To see at which pressure InAgSO (P3m1) attains a density of 5.710 g/cm³, within 0.020 g/cm³, we run a sequence of calculations with PBE in VASP 6.6.1. It is worth stating the constraint explicitly: the only settings available for runs are 0, 1, 2 and 4 GPa.

We begin at 1 GPa and obtain 5.632 g/cm³.

The value so far is too low. Since pressure raises the density, the next setting should lie on the side this indicates, and so we take 2 GPa, which gives 5.710 g/cm³.

This is within the tolerance, and the search is complete after two runs.